**Finding the biaxial strain in the (001) plane at which Si2GeN4 (P2_1/m) has the minimum direct gap we want**

Take Si2GeN4 (P2_1/m). We change its biaxial strain in the (001) plane until the minimum direct gap is 5.628 eV, within 0.010 eV. The calculations are HSE06@PBE, done in GPAW. All structures had already been relaxed with LDA. The values here were calculated on those structures. There are runs at -1, 0, +1 and +2 %. Those are the only settings we can use.

The search begins at 0 %, which gives 5.597 eV.

The result is too low. We need a second point to see the trend. At +2 % we get 5.427 eV.

Wrong direction. The next run is at -1 %, on the other side. The result is 5.632 eV.

This meets the target 5.628 eV within the tolerance. No more runs are needed.

Exactly 5.628 eV would lie near -0.89 %. That follows from interpolating between the runs.

The table below lists every run described so far. They appear in the order in which they were done.

| strain (%) | minimum direct gap (eV) |
|---|---|
| 0 | 5.597 |
| 2 | 5.427 |
| -1 | 5.632 |